**Finding the biaxial strain in the (001) plane that gives MnNiP2S6 (C2) its wanted strain normal to the plane**

This search asks at which biaxial strain in the (001) plane MnNiP2S6 (C2) reaches a strain normal to the plane of -0.5 %, within 0.1 %. VASP 6.6.1 with rev-vdW-DF2 supplies the values. The available runs use -2.4, -1.2, +1.2 and +2.4 %, and nothing lies in between.

At -1.2 %, the first calculation yields 0.5 %.
At this point the value is too high. The next run uses +2.4 %, because a crystal that is stretched in a plane usually gets thinner across it, and it gives -1.0 %.
A straight line through the last two runs reaches the target at about +1.2 %. The nearest available setting is +1.2 %, and it gives -0.5 %.
That is close enough to the target of -0.5 %, and the search ends here.